The volume per atom of CoCu2Ag3 (P4mm) as a function of pressure: locating the target

We want the pressure at which the volume per atom of CoCu2Ag3 (P4mm) comes to 14.405 Å³, give or take 0.030 Å³, and we are finding it with EAM in LAMMPS. We can carry out the calculations at 0, 1.5, 3 and 4.5 GPa, and at no other settings.

Starting from 0 GPa, we get 14.604 Å³.

So far the result is too high. Since pressure lowers the volume per atom, we moved to 1.5 GPa next, and that gave 14.425 Å³.

This meets the target of 14.405 Å³ within the tolerance, and the search is finished.